For VC (rock salt), the biaxial strain in the (001) plane is changed until the strain normal to the plane is 0.3 %, within 0.1 %. All runs are done with PBE in CP2K 2026.2. Only the values -1.6, -0.8, +0.8 and +1.6 % can be sampled in the calculations.

A first run at −1.6 % yields 0.7 %. The last value was too high. It is known that a crystal that is stretched in a plane usually gets thinner across it. This points to +0.8 % as the next setting. The run gave −0.3 %. From a straight line through the last two points, the target lies at about −0.64 %. The run at −0.8 % gives 0.3 %. This is within the tolerance of the target. The search ends here.